The aim here is to find the share of Te replaced by Se at which the mean nearest-neighbour distance of Bi3SbTe6 (single layer) reaches 2.8500 Å, to within 0.0070 Å. This was done with calculations using PBEsol in VASP. Because the available runs cover just 0, 33.3, 50, 83.3 and 100 %, the question can only be answered to the resolution of these settings.

I started at 50 %, which gives 2.9030 Å.
The value is above the target, but with only one result the direction is unclear, so I tried 100 % next, which gives 2.8454 Å.
As this falls within the tolerance, no further runs were needed.